The biaxial strain in the (001) plane is adjusted until the density of HfGeN2O (Cc) lies within 0.005 g/cm³ of 5.765 g/cm³. Each run uses r2SCAN as implemented in VASP. The search is restricted to -1.5, -1, -0.5 and 0 %, since runs are possible at these settings alone.

The initial setting is -0.5 %. It gives 5.798 g/cm³.

The last result was too high. The correction follows from the fact that stretching a crystal usually lowers its density. The next run was made at 0 %. This gave 5.762 g/cm³.

The target was 5.765 g/cm³, and this result lies within the tolerance. The search therefore ends.

Interpolation between the calculated points gives about -0.042 % for exactly 5.765 g/cm³.